This section searches 11 crystals of two elements for one with a phonon-limited resistivity at 300 K of 17.53 μΩ cm, within 0.70 μΩ cm, calculating one candidate at a time with r2SCAN in the unnamed plane-wave code. Known values of Drude plasma energy, from earlier calculations, are collected in the table below for all candidates.

```
candidate           Drude plasma energy (eV)
AlCu3 (P4/mmm)                           8.9
Cu2Pd (I4/mmm)                           6.7
SnSb (I4mm)                              6.9
Rh2Ir (Immm)                             8.4
PtRu2 (CdI2 type)                        8.2
V2Ga (I4/mmm)                            4.0
In3Ir2 (P-3m1)                           5.4
ZrOs (CsCl type)                         4.8
Zr2Si (I4/mcm)                           3.5
HfRh3 (Cu3Au type)                       6.1
Pt2Rh (I4/mmm)                           8.1
```

Guiding the choice is a trend seen in earlier results for crystals of two elements: a higher Drude plasma energy mostly goes with a lower phonon-limited resistivity at 300 K. For V2Ga, the first candidate, the result is 29.04 μΩ cm. Too high. Moving to a higher Drude plasma energy, the next choice is Cu2Pd (6.7 eV), which yields 2.10 μΩ cm. Linear estimate from the last two results: a Drude plasma energy of about 5.2 eV. Nearest among those left is In3Ir2 with 5.4 eV. Its result is 17.59 μΩ cm. The target of 17.53 μΩ cm is met within the tolerance by this crystal, and no further candidates are needed.